### Crystals that contain selenium: search by band gap

The goal is a band gap of 1.431 eV, within 0.050 eV, among 9 crystals that contain selenium. We calculate candidates one by one with LDA in GPAW 26.7.0 with local orbitals. We relax the crystal structures with PBEsol before these calculations. We start from the mean atomic mass, already known for all candidates:

```
candidate   structure  mean atomic mass (u)
BeCdSeS           R3m                  58.1
Al2In2SeS3         Pm                  57.3
ZnPbSe2          P3m1                 107.6
ZnBeCd2Se4       Pmm2                  76.9
MgCdSeS           R3m                  61.9
MgBeCd2Se4       Pmm2                  71.8
Al2CdSe4          I-4                  68.9
In2CdSe4        P-42m                  94.0
FeGe2Te2Se       P3m1                  89.2
```

Earlier results for crystals that contain selenium suggest a rule of thumb. If the mean atomic mass is higher, the band gap is mostly smaller, and this steers the search.

The first candidate is ZnBeCd2Se4, and its band gap comes out as 0.976 eV.

We need a higher result, so we take MgCdSeS, with a lower mean atomic mass of 61.9 u. The calculation gives 1.443 eV.

This crystal matches the target of 1.431 eV, and the search ends.